At which pressure does the mean nearest-neighbour distance of ZnSnO3 (R32) come to 2.008 Å, to within 0.001 Å? We answer this question with PBEsol calculations in VASP. The search is restricted to the settings at which runs can be performed, namely 0, 2.5, 5 and 7.5 GPa.

The first run, at 0 GPa, gives 2.033 Å. As the value found so far is too high and pressure usually brings the atoms closer together, the search continues with 5 GPa. The result at this setting is 2.016 Å. From a linear estimate based on the last two runs, the target should be reached at about 7.4 GPa. The run at 7.5 GPa, the nearest possible setting, gives 2.008 Å. The result therefore meets the target within the tolerance. In total, three runs were needed.